At which biaxial strain in the (0001) plane does the strain normal to the plane of Zr2Hf3Se7S3 (P3m1) equal −0.531 %, within 0.070 %? The question is answered by r2SCAN+D3(BJ) calculations in the unnamed code. Calculations can be carried out only at the following settings: -1.5, -0.75, +0.75 and +1.5 %.

The first run, at +0.75 %, gives −0.352 %. At this stage the result was too high. It is known that a crystal that is stretched in a plane usually gets thinner across it. Accordingly, the search moved to +1.5 %, where the calculated value was −0.700 %. The target value, −0.531 %, falls between the results for +0.75 % and +1.5 %, which are neighbouring settings. Neither result lies within the tolerance, and the search therefore found no suitable setting. The setting +1.5 % comes closest, with −0.700 %, and a linear estimate places the target near +1.14 %.